The question is which of 14 films with (001) faces has a net spin moment per atom of 0.935 μB, within 0.050 μB. The net spin moment per atom is calculated for one candidate at a time with LDA in SIESTA. The geometries on which these values rest were obtained by relaxation with PBEsol.

For each candidate, the table below gives the density of states near the Fermi level obtained in previous calculations.

| candidate | crystal structure | film | DOS within 0.2 eV of the Fermi level (states/eV per atom) |
|---|---|---|---|
| SrCaVO4(001) | – | 13 Å, Ca at the surface | 0.40 |
| Fe2Si(001) | I4/mmm | 8.8 Å | 1.07 |
| CoO(001) | – | 12 Å, Co at the surface | 1.75 |
| VO2(001) | rutile | 7.0 Å | 0.55 |
| MnAlGe(001) | P4/nmm | 11.7 Å | 0.71 |
| SrVPbO4(001) | – | 13 Å, Pb at the surface | 0.39 |
| FeCoMoB4(001) | – | 12 Å, Fe at the surface | 0.40 |
| Sr2VO4(001) | – | 13 Å, Sr at the surface | 0.36 |
| MnFe2(001) | Fmmm | 6.0 Å | 1.50 |
| Co2Ni3(001) | Immm | 12.2 Å | 1.30 |
| Co2NiCu2(001) | Immm | 6.2 Å | 1.58 |
| CoPt(001) | – | 9 Å, Pt at the surface | 1.33 |
| MnCoMoB4(001) | – | 12 Å, Mn at the surface | 0.46 |
| CoRh(001) | P2/m | 18.9 Å | 1.64 |

Within films with (001) faces, those with a higher density of states near the Fermi level have in earlier results mostly shown a larger net spin moment per atom. The next candidate is chosen with this in mind.

The search begins with Co2NiCu2(001). Its net spin moment per atom is 0.836 μB. Too low a result calls for a higher density of states near the Fermi level. The candidate CoRh(001), at 1.64 states/eV per atom, gives 0.931 μB. This is the crystal that was looked for, and the search stops here.